Screening band gaps of crystals that contain silicon

Which of 9 crystals that contain silicon has a band gap of 6.1 eV, within 0.1 eV? Candidates are calculated one at a time with PBE0@PBE in GPAW. Relaxation of the structures was done separately, with PBE, ahead of these runs. For guidance, the table gives the known mean atomic mass of every candidate.

| candidate | mean atomic mass (u) |
|---|---|
| ZnSiN2 (P3m1) | 30.37 |
| SiO2 (Pna2_1) | 20.03 |
| ZnSiO3 (Ibam) | 28.29 |
| ZrSi5N8 (I-4) | 24.55 |
| MgZnSiSnO6 (R3) | 33.25 |
| Si2GeN4 (P2_1/m) | 26.40 |
| HfPtSi (half-Heusler) | 133.89 |
| HfSiO4 (Cmmm) | 45.10 |
| HfSiO4 (Pmmm) | 45.10 |

Among crystals that contain silicon, a higher mean atomic mass has mostly gone with a smaller band gap in earlier results, so the choice is made with that in mind.

First candidate: HfSiO4 (Pmmm), with a band gap of 4.5 eV. Below target, so the next pick is SiO2, whose mean atomic mass, 20.03 u, is lower. Result: 8.2 eV. The linear estimate from the last two results is a mean atomic mass of about 34.26 u. Of the crystals left, MgZnSiSnO6, at 33.25 u, is nearest, and it gives 5.2 eV. A linear estimate from the last two results places the target near a mean atomic mass of 29.28 u. The closest remaining candidate is ZnSiO3 (28.29 u), which gives 6.1 eV. This is the crystal we were looking for, so the search stops here.